We want the strain along [100] under uniaxial stress at which AlGaO3 (Cm) has a volume per atom of 10.443 Å³, to within 0.010 Å³. The runs use PBE in VASP. The available settings are 0, +1.5, +3 and +4.5 %. There are no runs at any other setting.

First run, at 0 %: 10.318 Å³.

The value so far is too low. Since stretching a crystal usually gives it more volume, the next setting to try is +3 %, on the side that this points to. It gives 10.450 Å³. That is within the tolerance, so the search stops here.